Which of 12 crystals that contain gallium has a band gap of 5.4 eV, to within 0.2 eV? We calculate the band gap with G0W0@PBE in VASP 6.6.1, one candidate at a time. Before these calculations, the structures were relaxed with a different method, PBEsol.

We start from the mean atomic mass of the candidates, known in advance and given in the following table.

| candidate | structure | mean atomic mass (u) |
|---|---|---|
| Al3Ga2InN6 | P3m1 | 35 |
| Al2Ga3InN6 | P3m1 | 38 |
| ScAlGaN3 | I4mm | 31 |
| GaPO4 | I-4 | 27 |
| GaAl3As4 | P-43m | 56 |
| ScAl2GaO6 | P-3m1 | 26 |
| AlGaIn2N4 | P-42m | 48 |
| Sc2AlGaN4 | P4/mmm | 30 |
| YAlGaInN4 | Cm | 45 |
| LiGaSeS | Cm | 47 |
| AlGaB2N4 | Cm | 22 |
| Al2Ga3InP6 | P-4m2 | 47 |

We let earlier results for crystals that contain gallium guide the choice. In those, a higher mean atomic mass mostly came with a smaller band gap. First we calculate Sc2AlGaN4 and find 1.0 eV. Too low, then, and so the next candidate should have a lower mean atomic mass. We take AlGaB2N4 (22 u) and find 5.4 eV. This is the crystal we were looking for, and the search ends here after two runs.